Finding the biaxial strain in the (001) plane that gives SnO2 (rutile) a target Young's modulus

At which biaxial strain in the (001) plane does the Young's modulus of SnO2 (rutile) come to 227.48 GPa, within 0.80 GPa? Calculations with PBEsol in Quantum ESPRESSO answer this. Results are available for 0, +0.75, +1.5 and +2.25 %, and nowhere in between.

The search opens with a run at 0 %, which gives 229.55 GPa.

Starting from an end of the range produced a value that was too high, so all remaining candidates lie on one side. Next in line is +0.75 %, with a result of 225.75 GPa. Between 0 % and +0.75 %, two neighbouring settings, the results bracket 227.48 GPa, but neither is within the tolerance. +0.75 % is the nearer of the pair and gives 225.75 GPa. Drawing a straight line between the two results suggests that the target would be reached at about +0.41 %.